### Screening crystals of three elements for a chosen effective hole mass

Calculations with r2SCAN+D4 in VASP, one candidate at a time, are to find which of 10 crystals of three elements has an effective hole mass of 0.21 mₑ within 0.03 mₑ. Structural relaxation had been carried out separately, with PBE.

The table below lists the minimum direct gap of every candidate, taken from earlier calculations.

<table>
<tr><th>candidate</th><th>structure</th><th>minimum direct gap (eV)</th></tr>
<tr><td>AlB3N4</td><td>P3m1</td><td>5.50</td></tr>
<tr><td>Li3AsO4</td><td>Pmn2_1</td><td>4.90</td></tr>
<tr><td>GaInP2</td><td>Cm</td><td>1.15</td></tr>
<tr><td>Sr3Se2S</td><td>P-6m2</td><td>3.04</td></tr>
<tr><td>Ba3Se2S</td><td>P-6m2</td><td>2.58</td></tr>
<tr><td>MgZn6O7</td><td>Imm2</td><td>1.33</td></tr>
<tr><td>Al3GaP4</td><td>P-43m</td><td>1.99</td></tr>
<tr><td>GaInP2</td><td>R3m</td><td>1.02</td></tr>
<tr><td>Cd2SeS</td><td>R3m</td><td>1.06</td></tr>
<tr><td>Mg3Se2S</td><td>P-6m2</td><td>2.58</td></tr>
</table>

Since earlier results for crystals of three elements mostly pair a larger minimum direct gap with a larger effective hole mass, the search is steered accordingly.

The search starts with Ba3Se2S, which gives 1.01 mₑ. Since the result lies above the target, the next candidate should have a smaller minimum direct gap. The choice is Cd2SeS (1.06 eV), giving 0.28 mₑ. Since the result is too high, GaInP2 (R3m) is taken next, with its smaller minimum direct gap of 1.02 eV. It gives 0.20 mₑ. With this value inside the tolerance, the search is complete after three runs.